Finding the biaxial strain in the (001) plane that gives TiTaMo4 (P2/m) a target strain normal to the plane

The goal is the biaxial strain in the (001) plane that brings the strain normal to the plane of TiTaMo4 (P2/m) to 1.38 %, within 0.20 %. We calculate with PET-OMAD-S in UPET. A run is possible at -1.5, -0.75, +0.75 and +1.5 %, and at no setting in between or beyond.

Starting at -0.75 %, the calculation gives 0.87 %.

The value so far is too low. Since a crystal that is stretched in a plane usually gets thinner across it, the search moves to -1.5 %, which gives 1.78 %. The search ends without a match. The target of 1.38 % lies between the results for the neighbouring settings -1.5 % and -0.75 %, yet both miss the tolerance. Of the two, -1.5 % comes closest with 1.78 %. Linear interpolation puts the target at roughly -1.17 %.